# AlGa5As6 (P3m1): adjusting the strain along [1-100] under uniaxial stress to reach a given density

Our question concerns AlGa5As6 (P3m1): what strain along [1-100] under uniaxial stress brings its density to 5.039 g/cm³, give or take 0.004 g/cm³? To find out, we run PET-OMAD-S calculations in UPET 0.3.1. The set of possible settings is fixed: runs can be made at -1.6, -0.8, 0, +0.8 and +1.6 %, but not at any other value.

At 0 %, where we start, the calculation gives 5.018 g/cm³. Since the value is too low and stretching a crystal usually lowers its density, there is no need to test settings on the other side. The next run, at −0.8 %, produces 5.038 g/cm³. This lies within the tolerance of the target, so the search ends here.